Calculations with PBE in the unnamed plane-wave code determine the thickness of a film with (100) faces at which the surface energy of Si2GeC (Pmn2_1) comes to 0.58 J/m², within 0.02 J/m². Settings other than 5, 6.7, 8.4 and 10 Å are not available.

The first run, at 5 Å, gives 0.91 J/m². Since the first run, at an extreme setting, came out too high, only the settings on one side remain. Setting 8.4 Å follows and gives 0.57 J/m². The result is within the tolerance, so the search stops here, after two runs.